Which of 8 crystals of two elements has a band gap of 3.48 eV, within 0.10 eV? We calculate the band gap with SCAN+rVV10 in VASP, one candidate at a time. Our starting point is the mean atomic mass of each candidate, listed below.

```
candidate,structure,mean atomic mass (u)
TaO2,P4_2/mnm,71
HfO2,Pca2_1,70
AsS,C2/c,53
PbS2,I4/mcm,90
In2S3,I4_1md,65
InBi,zinc blende,162
MgO,CsCl type,20
HfSi2,P6_422,78
```

Earlier results for crystals of two elements show that those with a higher mean atomic mass mostly have a smaller band gap. We use this to guide the choice.

1. We begin the search with HfSi2 and obtain 0.00 eV.
2. The value is too low. Next comes MgO, whose mean atomic mass of 20 u is lower, and it gives 3.51 eV.

That value matches the target, 3.48 eV, and the search ends after two runs.